We searched for the biaxial strain in the (0001) plane that brought the band gap of ZnBeO2 (P3m1) to 2.120 eV, to within 0.005 eV, using WC calculations in FLEUR MaX-R8.1. Before these calculations, the crystal structures had been relaxed with PBE. Only a fixed set of settings was available for the simulations: -1.5, -0.75, 0, +0.75 and +1.5 %.

The initial run was made at −1.5 % and gave 2.015 eV. The first run had used the setting at one end of the range, and its value came out too low. That left only settings on one side, so the next run used −0.75 %, which gave 2.050 eV. Fitting a straight line to the last two runs gave an estimate of about +0.75 %. The closest available setting was +0.75 %, and it yielded 2.104 eV. Drawing a straight line through the two latest results suggested about +1.19 %. The nearest setting, +1.5 %, gave 2.123 eV. With that, the target of 2.120 eV was met, and the search stopped.